### Ni3Pt (Cu3Au type): biaxial strain in the (111) plane required for a target maximum atomic orbital moment

Calculations with PBEsol+SOC in VASP determine at which biaxial strain in the (111) plane the maximum atomic orbital moment of Ni3Pt (Cu3Au type) reaches 0.088 μB within 0.001 μB. The structures had been relaxed with PBEsol before these calculations. The accessible settings are limited to -1, 0, +1 and +2 %.

The first run, at 0 %, gives 0.095 μB.

The value is too high. Since a single run gives no direction, a second run follows at +2 %, giving 0.107 μB.

A linear estimate from the last two runs puts the target at about −1.2 %. The nearest setting available is −1 %, which gives 0.088 μB.

At −1 %, the result of 0.088 μB meets the target. The search took three runs.